## Target maximum zone-centre phonon frequency without LO shift: candidates from crystals of two elements

The question is which of 11 crystals of two elements has a maximum zone-centre phonon frequency without LO shift of 266.68 cm⁻¹, to within 20.00 cm⁻¹. The maximum zone-centre phonon frequency without LO shift is calculated for one candidate at a time with PBEsol in VASP. Values of volume per atom already calculated for the candidates:

\begin{tabular}{lrr}
\hline
candidate & structure & volume per atom (Å³) \\
\hline
IrRu & WC type & 13.7 \\
LiO & C2/m & 8.8 \\
Ir2P & antifluorite & 14.2 \\
CoTe & NiAs type & 16.7 \\
In2Cu & antifluorite & 20.5 \\
CoRh2 & fluorite & 14.5 \\
NbAl & P-3m1 & 16.9 \\
Pt5Mo & P-62m & 15.0 \\
Ta3Ni & Cu3Au type & 16.0 \\
Zr2Ag & I4/mmm & 20.6 \\
MoB & I4\_1/amd & 10.2 \\
\hline
\end{tabular}

The choice is steered by earlier results for crystals of two elements, in which volume per atom and maximum zone-centre phonon frequency without LO shift mostly move in opposite directions, a larger volume per atom going with a lower maximum zone-centre phonon frequency without LO shift.

Starting with LiO: 879.78 cm⁻¹. As the result is above the target, the next candidate should have a larger volume per atom. In2Cu, at 20.5 Å³, comes out at 158.78 cm⁻¹. The value falls short, so we pick NbAl, with a smaller volume per atom of 16.9 Å³. Result: 346.02 cm⁻¹. Search closed without a match. On the results so far and the rule guiding the search, the crystal sought should have a volume per atom between 16.9 Å³ and 20.5 Å³, but none of the untried candidates falls in that range. The nearest result was that of NbAl, at 346.02 cm⁻¹.